# ZnSnO2 (Pm): tuning the mean nearest-neighbour distance through the pressure

The target is a mean nearest-neighbour distance of 2.064 Å for ZnSnO2 (Pm), with a tolerance of 0.002 Å. The setting to be varied is the pressure. All runs use PET-OMat-S+D3(BJ) in UPET 0.3.1. The choice of setting is limited. A run can be made at 0, 4, 8, 12 and 16 GPa only.

The first run, at 12 GPa, gives 2.047 Å. The current value is too low. We recall that pressure usually brings the atoms closer together. This points to 4 GPa as the next setting, and the calculation gives 2.065 Å. The result is close enough to 2.064 Å. The search is complete after two runs. If we interpolate between the runs, exactly 2.064 Å corresponds to about 4.44 GPa.